**Finding a crystal with a given band gap among crystals that contain magnesium**

Goal: among 12 crystals that contain magnesium, a crystal with a band gap of 7.3 eV (within 0.2 eV). Each candidate was run singly with HSE06 in VASP.

For each candidate the formation energy had been calculated before. The table gives these values.

| candidate | structure | formation energy (eV/atom) |
|---|---|---|
| MgTiO3 | R3c | -3.1218 |
| Mg5HgO6 | P-6m2 | -2.2519 |
| Mg3BeGe4P8 | C2 | -0.3257 |
| MgAl2O4 | spinel | -3.1488 |
| Mg2NbAlO6 | Fm-3m | -2.5217 |
| MgNiO3 | R-3 | -1.5753 |
| MgZrInIr | F-43m | -0.6435 |
| MgZnPbSe3 | P3m1 | -0.8441 |
| Mg2Zn3Se4S | R3m | -1.1025 |
| MgSn2Pb2Se5 | Imm2 | -0.6479 |
| MgPb2SeS2 | P-3m1 | -0.8255 |
| Mg2AlAgSe4 | I-42m | -1.1016 |

Earlier results for crystals that contain magnesium showed that those with a higher formation energy mostly had a smaller band gap. This guided the choice of candidates.

The first crystal calculated was MgZnPbSe3, with a result of 1.8 eV. Below target, so the search went to MgAl2O4, whose formation energy of -3.1488 eV/atom is lower. Result: 7.2 eV. MgAl2O4 met the target with 7.2 eV, after two runs.